YZnIn (Imma): volume per atom against strain along [010] under uniaxial stress

We search for the strain along [010] under uniaxial stress that brings the volume per atom of YZnIn (Imma) to 22.212 Å³. The tolerance is 0.030 Å³. All runs use PBE in Quantum ESPRESSO. The runs are limited to -3, -1.5, 0, +1.5 and +3 %.

We start at +1.5 %. The result is 22.572 Å³.

The current value is too high. The next setting follows from physics, because stretching a crystal usually gives it more volume. We choose 0 %. It yields 22.389 Å³.

A straight line through the two latest points suggests −1.5 %. Running at −1.5 %, as close as the settings allow, gives 22.203 Å³.

The result lies within the tolerance. No further runs are needed.